**Finding the pressure at which GeTe (R3m) reaches a chosen minimum direct gap**

Using GPAW and r2SCAN, we search for the pressure at which GeTe (R3m) reaches a minimum direct gap of 0.687 eV within 0.020 eV. Calculations are available only at the following settings: 0, 1, 2 and 4 GPa.

Starting at 4 GPa, the calculation yields 0.404 eV. Since the opening run sat at an end of the available settings and fell short of the target, the search can move in one direction only. The next candidate is 2 GPa, which yields 0.589 eV. A straight line through the last two runs reaches the target at about 0.9 GPa. The nearest available setting is 1 GPa, which gives 0.700 eV. With 0.700 eV at 1 GPa, the target is met. In total, three runs were needed.